### Finding the biaxial strain in the (110) plane that gives Mg3CdO4 (Pm-3m) the wanted minimum direct gap

Goal: a minimum direct gap of 3.129 eV for Mg3CdO4 (Pm-3m), within 0.020 eV, by tuning the biaxial strain in the (110) plane. Calculations: rev-vdW-DF2 in Quantum ESPRESSO. My runs have to be done at one of -1, 0, +1 and +2 %.

First setting tried: 0 %. Result: 3.084 eV.

That falls short of the target. I needed a second point to see the direction and took -1 %: 3.131 eV. This one is within tolerance: 3.131 eV at -1 %, after two runs.